### Selecting from crystals that contain nickel by formation energy

Which of 11 crystals that contain nickel has a formation energy of 0.2411 eV/atom, within 0.0300 eV/atom? We calculate the formation energy for one candidate at a time, with PBE in GPAW. The table below shows the mean nearest-neighbour distance for each candidate, taken from earlier calculations.

```json
[
  {"candidate": "Ni2AuIr", "structure": "Pmmm", "mean nearest-neighbour distance (Å)": 2.57},
  {"candidate": "NiPdGe2", "structure": "P2_1/m", "mean nearest-neighbour distance (Å)": 2.42},
  {"candidate": "CdNi2Ru", "structure": "Heusler", "mean nearest-neighbour distance (Å)": 2.62},
  {"candidate": "HfZn5Ni", "structure": "P4/mmm", "mean nearest-neighbour distance (Å)": 2.56},
  {"candidate": "NiPdSi2", "structure": "Pmn2_1", "mean nearest-neighbour distance (Å)": 2.36},
  {"candidate": "Ni2RuGe", "structure": "Heusler", "mean nearest-neighbour distance (Å)": 2.53},
  {"candidate": "NiP2", "structure": "C2/c", "mean nearest-neighbour distance (Å)": 2.21},
  {"candidate": "Co3Ni2Si10", "structure": "C2/m", "mean nearest-neighbour distance (Å)": 2.32},
  {"candidate": "HfNiPb5", "structure": "P4/mmm", "mean nearest-neighbour distance (Å)": 3.01},
  {"candidate": "NiAuSb2", "structure": "P-3m1", "mean nearest-neighbour distance (Å)": 2.69},
  {"candidate": "Ni3Pd", "structure": "P-6m2", "mean nearest-neighbour distance (Å)": 2.50}
]
```

We draw on earlier results for crystals that contain nickel. In these, a larger mean nearest-neighbour distance mostly means a higher formation energy. That steers the choice.

The first candidate is NiPdSi2. Its formation energy comes out as -0.4667 eV/atom.

Below the target. Next comes NiAuSb2, with a larger mean nearest-neighbour distance of 2.69 Å. It gives -0.1675 eV/atom.

The result lies below the target. The next candidate needs a larger mean nearest-neighbour distance. We take HfNiPb5 (3.01 Å) and get 0.2298 eV/atom.

So this crystal is the one we want. The search ends.